### Finding the pressure that gives Ti2CS (P6_3/mmc) a chosen volume per atom

We want the pressure at which Ti2CS (P6_3/mmc) has a volume per atom of 11.81 Å³. A deviation of up to 0.02 Å³ is acceptable. The calculations use LDA in VASP 6.6.1. Runs are available only at 0, 2, 4 and 8 GPa.

At 0 GPa, the first run yields 11.85 Å³.
So far the value is too high. We know that pressure lowers the volume per atom. The search therefore moves to 4 GPa. The result is 11.63 Å³.
The results at 0 GPa and 4 GPa bracket the target. We try 2 GPa, which lies between them. The result is 11.74 Å³.
No available setting meets the target of 11.81 Å³. The neighbours 0 GPa and 2 GPa bracket it. Both results miss by more than the tolerance. The nearer one is 0 GPa, at 11.85 Å³. Between the two, a straight line crosses the target near 0.7 GPa.

All runs so far are collected below in the order in which they were carried out.

```
pressure (GPa)  volume per atom (Å³)
0                              11.85
4                              11.63
2                              11.74
```